Target for AlAs (zinc blende): a uniaxial stress of -1.47 GPa, within 0.20 GPa. I change the strain along [111] under uniaxial stress and calculate each setting with PBEsol in VASP. For this, I am restricted to runs at -1.5, -0.75, +0.75 and +1.5 %.

Starting at -1.5 %, I get -1.87 GPa.

Result is too low. From physics, more stretching needs more tensile stress. Next I ran -0.75 %, and it gave -0.94 GPa. No setting hits the target. -1.5 % and -0.75 % are neighbours, and -1.47 GPa lies between their results, but neither is within tolerance. The closest is -1.5 % with -1.87 GPa. A straight line between the two reaches -1.47 GPa at about -1.18 %.